**Finding the number of layers that gives a target minimum direct gap for WS2 (R3m)**

Target: minimum direct gap of WS2 (R3m) equal to 1.854 eV within 0.020 eV, varying number of layers. Method LDA, code PySCF. Geometries come from an earlier relaxation with PBE+D3(BJ). Only 1, 2, 3 and 5 layers can be run, and nothing in between.

I began at 5 layers and got 1.608 eV. Result of the first run is too low, and it was taken at the outermost setting. The search therefore continues on the only side left, with 2 layers, giving 1.867 eV. This meets the target within the tolerance. Total: two runs.